For GaN (wurtzite), the biaxial strain in the (11-20) plane is sought at which the density comes to 5.99 g/cm³ within 0.02 g/cm³. The runs use PET-MAD-S 1.6 in UPET 0.3.1. Calculations are available only at the following settings: -1.5, 0, +1.5 and +3 %.

The run at 0 % comes first and gives 6.11 g/cm³. The result is too high, and because stretching a crystal usually lowers its density, the next setting is +1.5 %. It yields 5.99 g/cm³. This is within the tolerance, which ends the search after two runs.